For MgCdS2 (R-3m), we search for the strain along [11-20] under uniaxial stress that yields a mean nearest-neighbour distance of 2.6203 Å, allowing a deviation of 0.0020 Å. Each trial is a calculation with PBE+D4 in CP2K. A run is possible at each of -2.4, -1.6, -0.8 and 0 %, and these are the only settings we can use.

The search opens with a run at 0 %, and the result is 2.6327 Å. The result up to this point is too high. It is known that stretching a crystal usually moves its atoms apart, so the setting has to be shifted accordingly, and with -0.8 % the calculation gives 2.6250 Å. From the last two points, a straight line hits the target at about -1.29 %. Running at -1.6 %, as close as the settings allow, yields 2.6174 Å. In the end, no setting qualifies. The target of 2.6203 Å falls between the results for the adjacent settings -1.6 % and -0.8 %, and both lie outside the tolerance. The closest result belongs to -1.6 %, namely 2.6174 Å, and linear interpolation between the two indicates that the target would be met at about -1.29 %.